For 12 crystals that contain gold, PET-OMAD-S calculations in UPET determine the maximum zone-centre phonon frequency without LO shift one crystal at a time until one matches 186.1 cm⁻¹ within 8.0 cm⁻¹.

We already know the mean atomic mass of every candidate, as the following table shows.

```
candidate     structure  mean atomic mass (u)
AuSb2          fluorite                   147
AuIrMo6            Pm-3                   121
BeAu          CsCl type                   103
ZrHfAu4            C2/m                   176
Mg2AgAu         Heusler                    88
ScInAu2         Heusler                   138
Cu2Au       cubic Laves                   108
In7Au4Pd          P-43m                   142
Cu3Au        Cu3Au type                    97
Li6InAuS4           R-3                    40
CaHfAu2Sn4       P4/mmm                   136
TiInAu2         Heusler                   139
```

Among crystals that contain gold, a higher mean atomic mass mostly goes with a lower maximum zone-centre phonon frequency without LO shift, according to earlier results. The search uses this to pick candidates.

First, we calculate AuSb2 and obtain 102.5 cm⁻¹.

To raise the value, the next candidate is Cu2Au, with a lower mean atomic mass of 108 u. It gives 350.4 cm⁻¹.

The last two results, joined by a straight line, point to a mean atomic mass of about 134 u. Of the candidates left, CaHfAu2Sn4 lies closest with 136 u. It gives 215.4 cm⁻¹.

A linear estimate through the last two results gives a mean atomic mass of about 142 u for the target. In7Au4Pd, at 142 u, comes closest among those left and yields 160.4 cm⁻¹.

Too low, so we choose ScInAu2, whose mean atomic mass is lower at 138 u. Its result is 179.8 cm⁻¹.

This is the crystal the search looks for, so the search stops.